At which pressure does the mean nearest-neighbour distance of PdMoTe4 (P-3m1) come to 2.713 Å? The tolerance is 0.001 Å. To answer this, I ran rev-vdW-DF2 calculations in VASP 6.6.1. The set of possible settings is 0, 0.5, 1, 1.5 and 2 GPa, and no others can be run.

The first calculation is at 0.5 GPa. The result is 2.723 Å. So far the result is too high. Since pressure usually brings the atoms closer together, the next setting should be 1 GPa. The run with 1 GPa gives 2.720 Å.

The last two runs define a straight line. This line reaches the target at roughly 2.17 GPa. The run at the nearest setting, 2 GPa, gives 2.713 Å. This result is within the tolerance of the target. The search ends here.